Here we search for the pressure that brings the density of ZrTi4N5 (Immm) to 6.062 g/cm³ within 0.006 g/cm³, using PBEsol in VASP 6.6.1. Our choice is restricted to 0, 1.5, 3 and 6 GPa, because these are the only settings at which a run can be done.

Our first calculation is at 0 GPa. It gives 5.942 g/cm³. The current value is too low, and since pressure raises the density, we choose 3 GPa for the next run. It yields 6.003 g/cm³. A linear estimate from the last two runs puts the target near 5.9 GPa. We run at 6 GPa, the closest available setting, and get 6.063 g/cm³. With this, we are within the tolerance of the target, and no further runs are needed.